## Determination of the strain along [11-20] under uniaxial stress that gave Ta2AsP (P-6m2) the wanted volume per atom

For Ta2AsP (P-6m2), the strain along [11-20] under uniaxial stress was sought at which the volume per atom equalled 16.368 Å³ to within 0.010 Å³. All runs used PBEsol in the unnamed plane-wave code. Runs were restricted to 0, +1, +2 and +3 %.

The first run, at 0 %, gave 16.219 Å³. It was known that stretching a crystal usually gives it more volume. As the current value was too low, the search moved to +2 %, which gave 16.368 Å³. This was within the tolerance, and the search ended after two runs.